Finding the share of Ga replaced by Ti at which AlGa3O6 (R3) reaches a target density

At which share of Ga replaced by Ti does the density of AlGa3O6 (R3) reach 5.31 g/cm³, within 0.07 g/cm³? We answer this with PBEsol calculations in VASP. Only a fixed set of settings can be used. These are 0, 33.3, 66.7 and 100 %.

We start at 100 %. The result is 4.50 g/cm³. The first setting lies at the end of the range. Its value is too low. So the search continues on the one side that is left, with 33.3 %. This gives 5.33 g/cm³. The value matches 5.31 g/cm³ within the tolerance, and no further run is needed. Between the runs, the exact value 5.31 g/cm³ lies at about 34.9 %.